### Matching a required ionisation energy within a set of films with (110) faces that contain selenium

Candidates: 15 films with (110) faces that contain selenium. Wanted: an ionisation energy of 5.135 eV, allowing 0.060 eV. Each is calculated in turn with PBEsol in GPAW. Previously calculated mean nearest-neighbour distance per candidate:

```
candidate	crystal structure	film	mean nearest-neighbour distance (Å)
Pb3Te2Se(110)	I4/mmm	6.3 Å	2.9206
HfTiSe4(110)	I4_1/amd	6.2 Å	2.4587
LiGaSe2(110)	I-42d	4.2 Å	2.4773
Na2Se3(110)	Cmc2_1	11.6 Å	2.6382
TiSnSe4(110)	Imma	7.8 Å	2.5134
Zn5Se2S3(110)	–	10 Å, Se at the surface	2.3000
ScCuSe2(110)	I-42d	6.0 Å	2.3767
Sn4Pb2Te3Se3(110)	P2/m	7.6 Å	2.8236
SnSeS(110)	I4_1md	7.9 Å	2.5598
Zn5Se3S2(110)	–	10 Å, S at the surface	2.3441
Cd2TeSe(110)	–	9 Å, Te at the surface	2.6270
InAgSe2(110)	I-42d	10.7 Å	2.5623
SnSe(110)	rock salt	8.4 Å	2.7616
Cd2SeS(110)	–	8 Å, S at the surface	2.5718
ZnCu2GeSe2S2(110)	Pmn2_1	10.0 Å	2.2670
```

For films with (110) faces that contain selenium, a larger mean nearest-neighbour distance has mostly gone with a lower ionisation energy in earlier results. This guides the choice here.

Started with Cd2SeS(110). Its ionisation energy comes out at 5.260 eV. Since the last result is too high, tried Cd2TeSe(110) (a larger mean nearest-neighbour distance, 2.6270 Å) and got 5.223 eV. A straight line through the last two results puts the target at a mean nearest-neighbour distance of about 2.7583 Å. Nearest of those left is SnSe(110), at 2.7616 Å, and it gives 4.530 eV. Linear estimate from the last two results: target near a mean nearest-neighbour distance of 2.6441 Å. Closest remaining candidate is Na2Se3(110) (2.6382 Å). Result: 4.749 eV. Stopping the search here. Judging by the results and the rule behind the search, the wanted mean nearest-neighbour distance should lie between 2.6270 Å and 2.6382 Å, and there is no untried candidate in that range. Closest so far is Cd2TeSe(110) at 5.223 eV, against a target of 5.135 eV.